**Searching crystals of space group R3m that contain sulfur for a wanted minimum direct gap**

Goal: find a crystal among 11 crystals of space group R3m that contain sulfur with a minimum direct gap of 0.8 eV ± 0.1 eV. Each candidate gets its own PBEsol run in VASP. These runs start from structures that PBE had already relaxed. Each candidate's mean atomic mass is already available. The list:

```json
[
  {"candidate": "CdPbTeS", "mean atomic mass (u)": 120},
  {"candidate": "ZnS", "mean atomic mass (u)": 49},
  {"candidate": "CaMg2HgS4", "mean atomic mass (u)": 52},
  {"candidate": "Al2CS", "mean atomic mass (u)": 25},
  {"candidate": "MgZn3CdS5", "mean atomic mass (u)": 49},
  {"candidate": "KNbS3", "mean atomic mass (u)": 46},
  {"candidate": "SnPbSeS", "mean atomic mass (u)": 109},
  {"candidate": "ZnBe3Te2S2", "mean atomic mass (u)": 51},
  {"candidate": "CdPbSeS", "mean atomic mass (u)": 108},
  {"candidate": "CdZnS2", "mean atomic mass (u)": 60},
  {"candidate": "KScTeS", "mean atomic mass (u)": 61}
]
```

Guide for the choice: in earlier results for crystals of space group R3m that contain sulfur, those with a higher mean atomic mass mostly have a smaller minimum direct gap.

Starting with MgZn3CdS5, the calculated minimum direct gap is 1.5 eV. Too high. Going to a higher mean atomic mass, I picked CdPbSeS (108 u), which gives 0.8 eV. So this crystal is the one, and no further candidates need checking.